**Which shear strain between [001] and [110] brings the mean nearest-neighbour distance of AlAs (zinc blende) to a set value?**

Which shear strain between [001] and [110] gives AlAs (zinc blende) a mean nearest-neighbour distance of 2.4502 Å, to within 0.0010 Å? Runs with PBEsol in the unnamed code settle the question. Only the settings 0, +1.5, +3 and +4.5 % are available for runs.

A first calculation at 0 % gives 2.4572 Å. The first value is too high, and the setting behind it already lies at the edge of the range. The remaining candidates all lie on one side, and +3 % comes next. It yields 2.4440 Å. From a linear estimate, the target lies at about +1.6 %. You run the nearest setting, +1.5 %, which gives 2.4505 Å. The value is within the tolerance, and the search ends after three runs.